The task is to find, among 12 germanium-doped crystals, a crystal whose maximum gap near the Fermi level is 1.8 eV within 0.1 eV. Each candidate is calculated in turn with PBEsol, using VASP. From earlier calculations, the distance to the site's neighbours of each candidate is already known, as listed below.

```
candidate   crystal structure                      defect  mean distance to neighbours (Å)
SiO2                   P6_322  Ge-doped, cell of 36 atoms                             1.73
Si2CN4                   Aea2  Ge-doped, cell of 28 atoms                             1.66
Al2SbP                  P-4m2  Ge-doped, cell of 32 atoms                             2.44
Al3Ga2InP6                 Pm  Ge-doped, cell of 24 atoms                             2.41
SrAs2O6                 P-31m  Ge-doped, cell of 27 atoms                             1.91
Al2GaAs2P                P3m1  Ge-doped, cell of 24 atoms                             2.45
Sc4GaN5                  R-3m  Ge-doped, cell of 40 atoms                             2.10
Hg6Si2O7                 C2/m  Ge-doped, cell of 30 atoms                             1.76
Sr4As2O                I4/mmm  Ge-doped, cell of 35 atoms                             3.36
Sc3GaIn2N6               P3m1  Ge-doped, cell of 36 atoms                             2.08
AlBO3                    R-3c  Ge-doped, cell of 40 atoms                             1.79
AlGaIn2O6                  R3  Ge-doped, cell of 40 atoms                             1.97
```

For germanium-doped crystals, earlier results indicate that the maximum gap near the Fermi level is mostly smaller where the distance to the site's neighbours is larger. We let this steer the search.

1. For the first candidate, Ge-doped SrAs2O6, we obtain a maximum gap near the Fermi level of 3.5 eV.
2. That is too high, so we turn to a crystal with a larger distance to the site's neighbours: Ge-doped Al2SbP, whose distance to the site's neighbours is 2.44 Å. It gives 0.3 eV.
3. The straight line through the last pair of results reaches the target at a distance to the site's neighbours of about 2.19 Å. We therefore take Ge-doped Sc4GaN5, whose distance to the site's neighbours is 2.10 Å, and find 0.2 eV.
4. Against expectation, Ge-doped Sc4GaN5 moves us away from the target, so the distance to the site's neighbours alone cannot guide the choice. We go on. Since the value is too low, we choose Ge-doped AlGaIn2O6, with a smaller distance to the site's neighbours of 1.97 Å, and obtain 1.8 eV.

This is the crystal we were looking for, so the search ends here.